### Finding the biaxial strain in its plane that gives NbSe2 (single layer) the wanted mean nearest-neighbour distance

For NbSe2 (single layer), we want the biaxial strain in its plane at which its mean nearest-neighbour distance equals 2.628 Å within 0.002 Å. Runs with PBEsol in SIESTA settle this. Calculations were possible only at -2.4, -1.2, 0, +1.2 and +2.4 %.

The first run, at -1.2 %, gives 2.600 Å.

The value so far is too low. Since stretching a crystal usually moves its atoms apart, the next setting should lie on the side that corrects this, so we try 0 %, which gives 2.609 Å.

Drawing a straight line through the last two results, we expect the target at about +2.5 %. The nearest setting we can use is +2.4 %. It gives 2.628 Å.

That is close enough to the target of 2.628 Å, and the search stops after three runs.

To keep track of them, the runs are listed here in the same order in which they were done.

```
strain (%)  mean nearest-neighbour distance (Å)
-1.2                                      2.600
0                                         2.609
2.4                                       2.628
```